Fermi velocity of TiMo (Cmmm) as a function of strain along [010] under uniaxial stress

Calculations with PBE in CP2K were used to find the strain along [010] under uniaxial stress giving TiMo (Cmmm) a Fermi velocity of 4.42 ×10⁵ m/s, within 0.01 ×10⁵ m/s. The set of settings was fixed in advance at -2.4, -1.6, -0.8 and 0 %, so runs could be made at these values only.

A first run at 0 % gave 4.48 ×10⁵ m/s.

With the first run already at the end of the available settings and its result too high, only one side was left to search. The run at -1.6 % followed and gave 4.36 ×10⁵ m/s.

The last two runs, joined by a straight line, met the target near -0.80 %. The next run used -0.8 %, as near as was available, and gave 4.42 ×10⁵ m/s.

The value lay within the tolerance, which ended the search.